Searching crystals of four elements for a given maximum zone-centre phonon frequency without LO shift

The aim is to find, among 16 crystals of four elements, a crystal whose maximum zone-centre phonon frequency without LO shift is 722 cm⁻¹ to within 20 cm⁻¹. Candidates were calculated one after another using PBEsol in VASP 6.6.1. The following table lists the mean nearest-neighbour distance of each candidate, taken from earlier calculations.

| candidate | structure | mean nearest-neighbour distance (Å) |
|---|---|---|
| HfTiCN | P3m1 | 2.1868 |
| ScTaSi2O8 | I-4m2 | 1.7040 |
| Mg2TiGeO6 | C2/m | 1.9470 |
| MgZnAsF | P3m1 | 2.1486 |
| Co3IrSi3Ge | R3 | 2.3445 |
| ZrSn2PbO6 | Fm-3m | 2.2376 |
| TaMoCN | P4/mmm | 2.1584 |
| LuYAl2O6 | P4/mmm | 1.9762 |
| Nb2Cr2CN | P4mm | 2.0408 |
| NaLiZnS2 | I-4m2 | 2.5340 |
| MgAgPdSn | F-43m | 2.8324 |
| AlGa2Sb2P | I-4m2 | 2.5306 |
| TiCdAsP | R3m | 2.3899 |
| Al2GaSbAs2 | Imm2 | 2.4873 |
| BaCaSb4O12 | P-31m | 2.0660 |
| CsGeI2Br | Cm | 2.9335 |

Within crystals of four elements, the mean nearest-neighbour distance and the maximum zone-centre phonon frequency without LO shift have mostly moved in opposite directions in earlier results, those with a larger mean nearest-neighbour distance having a lower maximum zone-centre phonon frequency without LO shift. The next candidate is chosen accordingly. Starting with MgZnAsF, the result is 401 cm⁻¹. The next candidate is ScTaSi2O8, selected for its smaller mean nearest-neighbour distance of 1.7040 Å, since the previous value was too low. Its result is 1031 cm⁻¹. The last two results define a straight line. It reaches the target at a mean nearest-neighbour distance of about 1.9221 Å. Among those left, Mg2TiGeO6 is closest, at 1.9470 Å, and gives 709 cm⁻¹. This crystal meets the target within the tolerance and is the one sought.